Candidates are 8 crystals that contain molybdenum. Want Young's modulus at 138 GPa, within 3 GPa. SevenNet-0 in SevenNet 0.13.0, one at a time. The table lists the volume per atom for each candidate. These values come from earlier calculations.

\begin{tabular}{lrr}
\hline
candidate & structure & volume per atom (Å³) \\
\hline
AlMoB3 & Cm & 10.3 \\
CrMoN2 & P3m1 & 9.7 \\
CrMoC2 & P-3m1 & 9.7 \\
TiNbMoN3 & P3m1 & 10.3 \\
ZrTi2MoSi8 & C222 & 14.6 \\
TiTaW2Mo4 & R-3m & 16.2 \\
TiMoC & R3m & 12.7 \\
NbCo4Mo & F-43m & 12.5 \\
\hline
\end{tabular}

For crystals that contain molybdenum, a larger volume per atom mostly goes with a lower Young's modulus. That is from earlier results. We use it to pick the next candidate.

Began with TiMoC, which gives 212 GPa. The value is too high. With a larger volume per atom of 16.2 Å³, TiTaW2Mo4 is next and gives 132 GPa. Under target, so smaller volume per atom next. Candidate ZrTi2MoSi8, volume per atom 14.6 Å³. Result: 141 GPa. This is the crystal we were looking for. The search ends.